The question is which share of N replaced by P gives BN (Fmm2) a mean nearest-neighbour distance of 1.85 Å, to within 0.02 Å. I answered it with rev-vdW-DF2 calculations in Quantum ESPRESSO. Runs are only available at 0, 25, 50, 75 and 100 %.

At 75 % the result is 1.64 Å. Too low. With one point the direction is unclear, so a second run at 100 % gives 1.85 Å. That is close enough, so the search stops after two runs.